**Selecting from crystals with the antifluorite structure by Debye temperature**

Here the question is which of 8 crystals with the antifluorite structure reaches a Debye temperature of 138.97 K, within 10.00 K. The candidates are calculated with r2SCAN+D3(BJ) in GPAW 26.7.0, one at a time. The table below gives the known mean atomic mass of each candidate.

```
candidate  mean atomic mass (u)
Rb2S                         68
Mg2Pb                        85
Mg2Sn                        56
Li2Te                        47
Rb2Te                       100
Rb2Se                        83
Li2Se                        31
Li2S                         15
```

For crystals with the antifluorite structure, a higher mean atomic mass has mostly gone together with a lower Debye temperature in earlier results. We use this to decide which candidate to try. Our first choice is Rb2S, and its Debye temperature turns out to be 159.72 K. Too high. Rb2Se, with a higher mean atomic mass of 83 u, comes next. It yields 135.36 K. This crystal therefore meets the target, and the search stops after two runs.